**Matching a required phonon-limited resistivity at 300 K across crystals of three elements**

Which of the 13 crystals of three elements has a phonon-limited resistivity at 300 K of 3.98 μΩ cm, within 0.90 μΩ cm? To answer this, candidates were calculated one after another with PBEsol in the unnamed code. The Drude plasma energy of each candidate, as obtained in earlier calculations, appears in the table below.

| candidate | structure | Drude plasma energy (eV) |
|---|---|---|
| Al2CuPt | P3m1 | 6.4 |
| Al2CoRu | Heusler | 5.7 |
| VMoSi4 | C2/m | 3.6 |
| Ta2VMo3 | P4/mmm | 7.7 |
| V3CN2 | Amm2 | 3.3 |
| Cu2AgPt | I-4m2 | 6.6 |
| ZrWC2 | P-6m2 | 3.5 |
| AlCo2Si2 | P-3m1 | 4.5 |
| HfCu2Si2 | I4/mmm | 3.4 |
| HfNbSi | P3m1 | 4.4 |
| CaRu2P2 | I4/mmm | 4.2 |
| ScIrSi3 | I4mm | 3.9 |
| W2MoC3 | P-6m2 | 3.6 |

Earlier data for crystals of three elements suggest that the Drude plasma energy and the phonon-limited resistivity at 300 K vary in opposite directions: where the Drude plasma energy is higher, the phonon-limited resistivity at 300 K is mostly lower. The choice of candidates followed this pattern.

The first candidate, W2MoC3, gave a phonon-limited resistivity at 300 K of 9.97 μΩ cm.

With the result above the target, the search moved to AlCo2Si2, whose Drude plasma energy is higher at 4.5 eV, and obtained 8.44 μΩ cm.

Linear estimation from the two most recent results points to a Drude plasma energy of about 7.1 eV. Among the remaining crystals, Cu2AgPt, with 6.6 eV, is closest and gave 3.38 μΩ cm.

This crystal thus satisfies the target of 3.98 μΩ cm and concludes the search.